**Finding the biaxial strain in the (0001) plane that gives Al2SbAs (P3m1) a chosen maximum zone-centre phonon frequency without LO shift**

Using r2SCAN in the unnamed plane-wave code, we search for the biaxial strain in the (0001) plane at which the maximum zone-centre phonon frequency without LO shift of Al2SbAs (P3m1) equals 384 cm⁻¹, give or take 1 cm⁻¹. Since calculations could be done at -3, -2, -1 and 0 % only, the question must be answered among these values.

The search opens with a run at 0 %, which gives 374 cm⁻¹. Too low at the outermost setting: the remaining candidates all lie on one side. Moving to -1 %, we obtain 379 cm⁻¹. Fitting a straight line to the last two runs puts the target at about -2.0 %. We take -2 %, as close as we can get, and find 384 cm⁻¹. The result is therefore acceptable and no further runs are needed.